## Biaxial strain in the (100) plane needed for BaTiO3 (Amm2) to reach a target electronic permittivity

The objective was an electronic permittivity of 6.22 (tolerance 0.04) for BaTiO3 (Amm2), adjusted through the biaxial strain in the (100) plane. Runs were done in VASP 6.6.1 with PBEsol. Runs were possible only at -2, -1, 0, +1 and +2 %.

Run one was done at 0 % and gave 6.02. This was too low. With only one run, the direction was not yet known, so a second run was made at +2 %. It gave 5.67. A straight-line estimate through the last two results gave roughly −1.1 %. Rounded to the nearest available setting, −1 %, this yielded 6.24. That value lay within the tolerance, and the search was closed.